## On the biaxial strain in the (0001) plane required for a given minimum direct gap of AlGa4P5 (R3m)

For AlGa4P5 (R3m), the biaxial strain in the (0001) plane is sought at which the minimum direct gap equals 1.863 eV within a tolerance of 0.010 eV. The calculations are done with LDA in VASP. A run may be performed at each of the settings -2.25, -1.5, -0.75 and 0 %, but at no other setting.

Starting at 0 %, the calculation gives 1.742 eV. The first run, at the extreme setting, gave a value that was too low, which leaves only one direction open. The run at -0.75 % comes next and yields 1.859 eV. The target is thus met within the tolerance, and the search concludes after two runs.